**Screening crystals of space group R3m that contain tin for a target Young's modulus**

We search 14 crystals of space group R3m that contain tin for one with a Young's modulus of 102 GPa (to within 3 GPa), calculating candidates one by one with PET-OMAD-S in UPET 0.3.1.

We start from the mean nearest-neighbour distance of the candidates, as found in earlier calculations.

\begin{tabular}{lr}
\hline
candidate & mean nearest-neighbour distance (Å) \\
\hline
PtSn3SeS7 & 2.473 \\
CdSnBiSb & 2.815 \\
Li4Au2SnPb & 2.773 \\
Si7Ge3Sn4 & 2.468 \\
CdSnBiP & 2.613 \\
Li2CdGe2Sn & 2.640 \\
In3Au2Sn & 2.830 \\
Si7Sn & 2.374 \\
CdSnBiAs & 2.687 \\
Ge3Sn2Te2Se3 & 2.819 \\
ZnSnAsP & 2.449 \\
Sn4TeSeS6 & 2.618 \\
Mg2Sn2As3 & 2.717 \\
Si6SnC & 2.152 \\
\hline
\end{tabular}

Among crystals of space group R3m that contain tin, a larger mean nearest-neighbour distance has mostly gone with a lower Young's modulus in earlier results. We use this to pick candidates.

The first candidate is CdSnBiSb, with a Young's modulus of 27 GPa. The result is below the target. Next is Si6SnC, with a smaller mean nearest-neighbour distance of 2.152 Å, giving 129 GPa. Fitting a straight line to the last two results gives a mean nearest-neighbour distance near 2.328 Å. Running Si7Sn, at 2.374 Å, yields 101 GPa. This crystal is the one we were looking for, and the search ends here after three runs.